We look among 12 crystals of space group I-4m2 for a mean nearest-neighbour distance of 3.1743 Å within 0.0400 Å, calculating one candidate after another with PBEsol in Quantum ESPRESSO.

Known mean atomic mass of each candidate:

| candidate | mean atomic mass (u) |
|---|---|
| Mg3Hg2Te5 | 111.2 |
| In3As2N | 84.7 |
| HfSi2SnO8 | 40.1 |
| AlB2P3 | 23.6 |
| Al3Sb2P | 59.2 |
| AlB2N3 | 15.1 |
| Ga7SbAs6 | 75.7 |
| Ti2CO2 | 27.9 |
| Zn7Se2S5 | 55.4 |
| PbSb | 164.5 |
| AlB2As3 | 45.6 |
| MgCd2Te3 | 105.3 |

For crystals of space group I-4m2, earlier results link a higher mean atomic mass mostly to a larger mean nearest-neighbour distance. The next candidate is picked accordingly.

First: Ga7SbAs6, giving 2.4717 Å.

Too low, hence PbSb, with mean atomic mass 164.5 u, which is higher. It gives 3.1612 Å.

This is the crystal sought. The search took two runs.